Calculations with PBE+D3(BJ) in GPAW 26.7.0 are used to identify which of 16 crystals that contain molybdenum has a formation energy of -1.921 eV/atom, within 0.030 eV/atom. The candidates are treated one at a time.

The table below gives, for each candidate, the mean nearest-neighbour distance from earlier calculations.

| candidate | structure | mean nearest-neighbour distance (Å) |
|---|---|---|
| Mo5Te3Se7 | Cm | 2.562 |
| TaMo2SnSe3S5 | P3m1 | 2.503 |
| MoSeS | P6_3mc | 2.444 |
| Mo4SeS7 | P3m1 | 2.410 |
| VWMo2Te8 | Pm | 2.709 |
| Mo4Se7S | Cm | 2.493 |
| Mo4TeSe3S4 | P3m1 | 2.461 |
| ReMo2SnS8 | P3m1 | 2.444 |
| WMoTeSe3 | P2/m | 2.558 |
| NbMoTe2Se2 | P-6m2 | 2.663 |
| ZrMoTeO8 | P3m1 | 1.809 |
| TaMoS4 | Cm | 2.422 |
| MoTeSe | P-6m2 | 2.621 |
| TaMo2Se3S3 | P3m1 | 2.465 |
| Mo4Se5S3 | Cm | 2.451 |
| Ti2WMoS8 | Pmm2 | 2.401 |

Earlier results for crystals that contain molybdenum show that those with a larger mean nearest-neighbour distance mostly have a higher formation energy. This guides the choice of candidates. The first candidate is Mo5Te3Se7, whose formation energy comes out as -0.549 eV/atom. Since the value is too high, a candidate with a smaller mean nearest-neighbour distance follows, namely ZrMoTeO8 with 1.809 Å. The calculation gives -1.916 eV/atom. This crystal is therefore the one sought, and the search ends.